Mean nearest-neighbour distance across crystals of space group Amm2

Which of 12 crystals of space group Amm2 gives a mean nearest-neighbour distance of 2.604 Å? We accept results within 0.030 Å. Calculations use r2SCAN in VASP 6.6.1, one candidate at a time.

Known values of mean atomic mass for the candidates:

```
candidate    mean atomic mass (u)
NiCu2Sn                     76.12
Ti2SnPbO6                   51.76
Li3AgPd2H4                  34.56
AgAu2Sb                    155.89
RuW3Mo2                    140.75
Ru2W3Mo                    141.60
SrTiO3                      36.70
NbAlPb2O6                   63.03
Sr3ZrHfTiO9                 48.30
Ni8Si6GeSn                  51.84
Ba2ScNbO6                   50.85
W2Mo2Si5Ge3                 76.49
```

We pick candidates using earlier results for crystals of space group Amm2. In that group, mean atomic masses and mean nearest-neighbour distances mostly rise together. The search begins with Ni8Si6GeSn, which gives 2.326 Å. The value falls short. W2Mo2Si5Ge3 has a higher mean atomic mass, namely 76.49 u. We calculate it and get 2.605 Å. This is the crystal the search was after. It took two runs to find it.